# Searching among crystals that contain indium for a crystal with a set volume per atom

I search 12 crystals that contain indium for a volume per atom of 29.59 Å³, within 0.80 Å³, calculating each candidate in turn with PET-MAD-S 1.6+D3(BJ) in UPET.

The table below lists the mean atomic mass of each candidate, which is already known.

| candidate | mean atomic mass (u) |
|---|---|
| GaInTeSe (R3m) | 97.78 |
| Al2InP2N (P3m1) | 40.79 |
| In2TeS (Pmn2_1) | 97.32 |
| AlGa3In2As3P3 (P1) | 65.29 |
| InB7N8 (Imm2) | 18.91 |
| In4Se3S (Pmn2_1) | 91.03 |
| In4AsP3 (Pm) | 78.39 |
| YSc2InN4 (R3m) | 43.71 |
| YAl2InN4 (Pmm2) | 39.21 |
| Ga2InSbAs2 (P3m1) | 87.64 |
| In8Te2Se3S3 (Pm) | 94.18 |
| InAlSb2 (P3m1) | 96.33 |

In earlier results for crystals that contain indium, the volume per atom was mostly larger when the mean atomic mass was higher. This guides the search.

The search begins with YSc2InN4. Its volume per atom is 12.26 Å³. Too low, so I move to a higher mean atomic mass and pick GaInTeSe (97.78 u). The result is 29.66 Å³. That matches the target of 29.59 Å³ within the tolerance, and I stop after two runs.